## Finding the pressure that gives ZrHfCu2 (Pmma) a chosen volume per atom

This search looks for the pressure that gives ZrHfCu2 (Pmma) a volume per atom of 16.87 Å³, to within 0.10 Å³. Each run is a MACE-MPA-0 calculation in MACE. The possible settings are 0, 4, 8 and 16 GPa. Values between them were not calculated.

A first calculation at 8 GPa yields 16.41 Å³. The last result was too low. In general, pressure lowers the volume per atom. This led to 4 GPa as the next setting, with a result of 16.93 Å³. The result lies within the tolerance. No further runs were needed.